MnCl2 (R-3m): the biaxial strain in the (001) plane required for a given volume per atom

The question was at which biaxial strain in the (001) plane the volume per atom of MnCl2 (R-3m) reaches 21.98 Å³, within 0.04 Å³. It was answered by calculations with rev-vdW-DF2 in VASP. The answer has to be looked for among -3, -2, -1 and 0 %, since runs are possible at these settings only.

At 0 %, the first run gave 22.25 Å³. So far the value is too high. The next setting, −2 %, was picked on the side indicated by the fact that stretching a crystal usually gives it more volume, and it gave 21.70 Å³. A linear estimate from the last two runs puts the target at about −1.0 %, so the nearest setting available, −1 %, was used next. It gave 21.97 Å³. The tolerance is met by this value, so the search was concluded.